Calculations with PBEsol in SIESTA are used to find which of 12 films with (110) faces reaches a work function of 4.309 eV, within 0.080 eV. We go through the candidates one by one.

We start from values found in earlier calculations. The following table gives the mean nearest-neighbour distance for each candidate.

\begin{tabular}{lrrr}
\hline
candidate & crystal structure & film & mean nearest-neighbour distance (Å) \\
\hline
NiPtSi2(110) & P4mm & 6.9 Å & 2.36 \\
La2ZnAu3(110) & – & 8 Å, Zn at the surface & 2.79 \\
Li2AgPb(110) & – & 9 Å, Pb at the surface & 2.78 \\
LaMg3(110) & Fm-3m & 5.3 Å & 3.21 \\
Zn3Ni2Cu(110) & P4/mmm & 3.8 Å & 2.43 \\
ScZn2Ag3(110) & – & 7 Å, Zn at the surface & 2.73 \\
ZnCu(110) & CsCl type & 12.4 Å & 2.50 \\
Al2NiRh(110) & P4/mmm & 6.3 Å & 2.48 \\
FeRu2Si(110) & Heusler & 6.3 Å & 2.49 \\
LiCuPd2(110) & Heusler & 4.2 Å & 2.56 \\
LiLu2Pt(110) & Heusler & 7.2 Å & 2.87 \\
NbInNi2(110) & P4/mmm & 8.9 Å & 2.51 \\
\hline
\end{tabular}

For films with (110) faces, earlier results suggest a pattern. Where the mean nearest-neighbour distance is larger, the work function is mostly smaller. We let this guide the search.

The search opens with LiLu2Pt(110), whose work function turns out to be 3.030 eV. That is too low, so next we pick a crystal with a smaller mean nearest-neighbour distance: Al2NiRh(110), at 2.48 Å. It gives 4.702 eV. From the last two points, a straight line gives a mean nearest-neighbour distance of about 2.57 Å for the target. We pick LiCuPd2(110), whose mean nearest-neighbour distance of 2.56 Å is nearest, and obtain 4.262 eV. This crystal meets the target of 4.309 eV. The search took three runs.